We have 13 crystals that contain potassium and want one whose mean nearest-neighbour distance is 2.131 Å, give or take 0.040 Å. The mean nearest-neighbour distance is calculated with SevenNet-0 in SevenNet 0.13.0, one candidate at a time. The mean atomic mass is already known for every candidate and is listed below.

```
candidate             mean atomic mass (u)
KGaO2 (P6_3/mmc)                     35.20
K2ZrZnS4 (F-43m)                     45.38
KAuF4 (I4/mcm)                       52.01
KSrSiO3F (P-6m2)                     31.69
KLaNb2O6 (P4/mmm)                    45.98
KCaBi (P4/nmm)                       96.05
K4AuPd3Pb4 (C222)                   125.12
K2NbSbO6 (P4/mmm)                    38.89
K2SeO (P-6m2)                        43.29
KInPd (half-Heusler)                 86.78
K2MnAgF6 (Fm-3m)                     35.50
K5AuCS (R3m)                         54.57
KNaNb2O6 (R3m)                       34.39
```

Earlier results for crystals that contain potassium show that those with a higher mean atomic mass mostly have a larger mean nearest-neighbour distance. We use this to guide the choice. We began with K2ZrZnS4, whose mean nearest-neighbour distance comes out at 2.833 Å. The value is too high, so we went for KSrSiO3F, which has a lower mean atomic mass of 31.69 u. It gives 1.984 Å. A linear estimate from the last two results points to a mean atomic mass near 34.06 u. The nearest remaining candidate is KNaNb2O6 (34.39 u), which gives 2.066 Å. That is too low, so we moved to a crystal with a higher mean atomic mass: K2NbSbO6, at 38.89 u. It gives 2.189 Å. That is too high, so we moved to a crystal with a lower mean atomic mass: KGaO2, at 35.20 u. It gives 2.164 Å. The target of 2.131 Å is met by KGaO2, at 2.164 Å, and we stop there after five runs.